Finding the pressure at which LiCuCl2 (R-3m) reaches a chosen mean nearest-neighbour distance

Using the unnamed code and PBE, we look for the pressure at which the calculated mean nearest-neighbour distance of LiCuCl2 (R-3m) equals 2.460 Å, allowing a deviation of 0.007 Å. Only 0, 3, 6, 9 and 12 GPa are available as settings for the runs, and any answer must be chosen from among them.

A first run at 0 GPa gives a value of 2.573 Å. Our current result is too high, and we know that pressure usually brings the atoms closer together. This tells us which side of the range to search, and the next run, with 6 GPa, gives 2.480 Å. The last step went in the right direction but not far enough, so we go on to 12 GPa, which gives 2.414 Å. A straight line through the last two runs reaches the target at about 7.8 GPa. The nearest available setting is 9 GPa, and it gives 2.444 Å. Although the target of 2.460 Å lies between the results for 6 GPa and 9 GPa, which are neighbours among the available settings, neither result is close enough to count. The best we can report is 9 GPa, giving 2.444 Å. Interpolating linearly between the two results suggests that the target would be reached at about 7.7 GPa.

The runs discussed so far are summarised below, in the sequence in which they were performed.

| pressure (GPa) | mean nearest-neighbour distance (Å) |
|---|---|
| 0 | 2.573 |
| 6 | 2.480 |
| 12 | 2.414 |
| 9 | 2.444 |